Problem: which of 13 crystals of three elements has a Debye temperature of 285 K, within 10 K? The Debye temperature is calculated with PET-OMAD-S in UPET, one candidate at a time. Known in advance is the mean atomic mass of every candidate:

| candidate | mean atomic mass (u) |
|---|---|
| AlIn2Sb3 (Imm2) | 103.7 |
| CaAgGe (P-62m) | 73.5 |
| GaB2Sb3 (P3m1) | 76.1 |
| Sc4AsP3 (Pm-3m) | 43.5 |
| Ca3TlN (Pm-3m) | 67.7 |
| MgZn2O3 (P3m1) | 33.8 |
| HfPbO3 (cubic perovskite) | 86.7 |
| Mg2HgO3 (I4/mmm) | 49.5 |
| VSi3C4 (P3m1) | 22.9 |
| Cd4HgS5 (I-4m2) | 81.1 |
| MgZnSe2 (P4/mmm) | 61.9 |
| ScTaO4 (P2/c) | 48.3 |
| Al2CdS4 (I-4) | 42.1 |

For crystals of three elements, earlier results suggest that a higher mean atomic mass mostly comes with a lower Debye temperature. The candidates are picked with this in mind.

For Cd4HgS5, the first candidate, the calculation gives 199 K.

Too low. Next is Ca3TlN, chosen for its lower mean atomic mass of 67.7 u, and it gives 289 K.

Ca3TlN meets the target with 289 K, after two runs.